Calculations with PBEsol in VASP 6.6.1 tell us at which biaxial strain in the (110) plane the volume per atom of MgZnO2 (P4/mmm) equals 9.73 Å³ within 0.01 Å³. Only the settings 0, +0.8, +1.6 and +2.4 % are available for a run, and the search stays within them.

The first run, at 0 %, gives 9.56 Å³.

At this point the value is too low. The next run uses +1.6 %, because stretching a crystal usually gives it more volume, and it gives 9.73 Å³.

This meets the target of 9.73 Å³ within the tolerance, after two runs in total.